At which biaxial strain in its plane does the band gap of ZrS2 (single layer) reach 1.95 eV, within 0.02 eV? HSEsol calculations in VASP answer this. Structures used here come from an earlier relaxation with r2SCAN. Calculations are available only at -1.5, -0.75, 0, +0.75 and +1.5 %.

A first calculation at +1.5 % yields 2.19 eV.
A value above the target at the end of the range leaves only one direction open. The run with +0.75 % comes next and gives 2.10 eV.
A linear estimate through the last two points gives about -0.50 %, so the next run is at -0.75 %. It yields 1.91 eV.
The results at -0.75 % and +0.75 % enclose the target, so the search continues at 0 %, with 2.01 eV.
The search ends without a setting that satisfies the tolerance. The results for the neighbours -0.75 % and 0 % lie on either side of 1.95 eV. The better of the two is -0.75 %, at 1.91 eV. Linear interpolation between them suggests a setting of about -0.45 %.